One candidate at a time, calculations with revPBE+D3(BJ) in CP2K determine the density until one of 11 crystals that contain chlorine gives 3.90 g/cm³ within 0.08 g/cm³.

Each candidate comes with a known mean atomic mass, given below.

| candidate | structure | mean atomic mass (u) |
|---|---|---|
| BiClO | P4/nmm | 86.8 |
| Na3BrCl2 | P-6m2 | 36.6 |
| Cs2Li2Br3Cl | P4mm | 69.4 |
| Zn2GeP2Cl2 | C2 | 48.0 |
| Rb2InAgBr5Cl | I4mm | 82.9 |
| Rb2InAgBr3Cl3 | Fmm2 | 74.0 |
| LiCl | rock salt | 21.2 |
| LaCl3 | P6_3/m | 61.3 |
| Sr2CN2Cl2 | C2/m | 40.9 |
| CsLiBrCl | P4/nmm | 63.8 |
| K3BrCl2 | P-6m2 | 44.7 |

For crystals that contain chlorine, earlier results link a higher mean atomic mass to a higher density in most cases. The choice of the next candidate follows this trend. Zn2GeP2Cl2 comes first and gives 3.69 g/cm³. Too low. A candidate with a higher mean atomic mass follows, namely CsLiBrCl at 63.8 u, and yields 3.35 g/cm³. With CsLiBrCl, the result drifts away from the target, so the rule based on the mean atomic mass does not hold here. Since the value lies below the target, the search picks Cs2Li2Br3Cl, whose mean atomic mass of 69.4 u is higher. It gives 3.53 g/cm³. A straight line through the last two results puts the target at a mean atomic mass of about 80.9 u. Among the remaining candidates, Rb2InAgBr5Cl comes nearest (82.9 u) and gives 4.24 g/cm³. By a linear estimate, the target corresponds to a mean atomic mass of about 76.4 u. Of the candidates left, Rb2InAgBr3Cl3 with 74.0 u comes closest and returns 3.98 g/cm³. This matches the target of 3.90 g/cm³, and the search ends after five runs.